This search covers 13 films that contain arsenic. The target is an electron affinity of 4.90 eV, within 0.05 eV. We run PBEsol in VASP for one candidate at a time. Earlier calculations provide one more number per candidate, the band gap. See the table.

```
candidate           crystal structure                    film  band gap (eV)
B3BiSbAs(11-20)                  P3m1                   3.7 Å          0.841
Al2InAsP2(11-20)                 P3m1                   6.0 Å          0.430
ScAlIn2As4(11-20)                P3m1                  10.6 Å          1.136
CaZn2SbAs(11-20)                 P3m1                   8.5 Å          0.739
Ga2AsP(110)                     I-42d                   5.9 Å          0.204
ZnSnAs2(110)                    I-42d                   8.3 Å          0.412
Al2AsP(11-20)                     R3m                   3.9 Å          2.021
GaIn2As2P(11-20)                 P3m1                   8.3 Å          1.084
CdSnAs2(11-20)                   R-3m                   4.0 Å          1.122
Ga3In3As5N(100)                     –  12 Å, N at the surface          0.615
InAs(001)                        Pa-3                  11.1 Å          0.313
AlGaAsP(010)                   Pmc2_1                   6.8 Å          1.132
Ga2In2SbAs3(11-20)                R3m                   8.5 Å          0.922
```

For films that contain arsenic, earlier results show that a larger band gap mostly goes with a smaller electron affinity. We use this to pick the next candidate. For ScAlIn2As4(11-20), the first candidate, the electron affinity is 3.91 eV. Too low. We move to a smaller band gap and choose Ga2AsP(110), whose band gap is 0.204 eV. The result is 4.98 eV. A straight line through the last two results puts the target at a band gap of about 0.274 eV. Of the crystals left, InAs(001) comes nearest, with 0.313 eV. It gives 4.41 eV. We made three runs toward the target of 4.90 eV. None of them found the wanted crystal. By the search rule and these results, its band gap should be between 0.204 eV and 0.313 eV. There is no untried candidate in this range. The closest was Ga2AsP(110), with 4.98 eV.